Our question is simple to state: what pressure brings the mean nearest-neighbour distance of TaVMoSi6 (P2) to 2.506 Å, to within 0.001 Å? Calculations with PBE in CP2K will tell us. Runs are available at 0, 1.5, 3 and 6 GPa and at no other settings.

Starting at 0 GPa, the calculation returns 2.518 Å.
A value that is too high can be corrected with some basic physics: pressure usually brings the atoms closer together. So we move to 3 GPa. This gives 2.506 Å.
This is close enough: 3 GPa gives 2.506 Å, so the target of 2.506 Å is met after two runs.